The Drude plasma energy of NbN (NiAs type) should come to 3.727 eV, give or take 0.020 eV. We vary the biaxial strain in the (0001) plane and compute the Drude plasma energy with PBEsol in the unnamed plane-wave code. Calculations exist for -1, 0, +1 and +2 % and for no other settings.

The first run, at 0 %, gives 3.493 eV.

Below target. With only one run the direction is unclear, so we test +2 %, which gives 3.714 eV. The result meets the tolerance. We stop here.